**Which strain along [11-20] under uniaxial stress gives CsLaNF (R3m) the wanted uniaxial stress**

Calculations with CHGNet 0.3.0 in the chgnet package serve to determine the strain along [11-20] under uniaxial stress at which CsLaNF (R3m) reaches a uniaxial stress of -0.80 GPa, within 0.20 GPa. Calculations can be carried out only at the following settings: -3, -1.5, +1.5 and +3 %.

A first run at +1.5 % yields 0.91 GPa. Because more stretching needs more tensile stress, a value that is too high indicates which side to search next. The choice is -1.5 %, giving -0.91 GPa. This meets the target of -0.80 GPa within the tolerance, and no further runs are needed after two runs.